# Tuning the transverse strain of AlSb (zinc blende) by strain along [110] under uniaxial stress

We search for the strain along [110] under uniaxial stress that brings the transverse strain of AlSb (zinc blende) to 0.75 % ± 0.08 %, using PBEsol in Quantum ESPRESSO 7.5. Runs are restricted to -3, -1.5, +1.5 and +3 %, with no intermediate settings possible.

We start at -1.5 % and obtain 0.39 %. The search moves to -3 %, because the value is too low and a crystal that is stretched in one direction usually shrinks across it. The result there is 0.76 %. This is within the tolerance, so the search ends after two runs. Interpolation between the runs puts the exact value of 0.75 % at about -2.96 %.